Finding the strain along [010] under uniaxial stress at which Ti6CN5 (P2/m) reaches a given volume per atom

At which strain along [010] under uniaxial stress would the volume per atom of Ti6CN5 (P2/m) come to 9.37 Å³, within 0.01 Å³? This was determined by GFN1-xTB calculations in tblite. The workflow allowed runs at -3, -1.5, 0, +1.5 and +3 % and at no other settings.

The search began at 0 %, which gave 9.31 Å³. The current value was too low, and stretching a crystal usually gives it more volume. Accordingly, +3 % was chosen as the next setting. Its run gave 9.43 Å³. From the last two runs, a linear estimate placed the target near +1.5 %. The nearest available setting, +1.5 %, gave 9.37 Å³. The tolerance was met at this point, and the search ended.

The table below lists every run described above, in the order in which it was carried out.

| strain (%) | volume per atom (Å³) |
|---|---|
| 0 | 9.31 |
| 3 | 9.43 |
| 1.5 | 9.37 |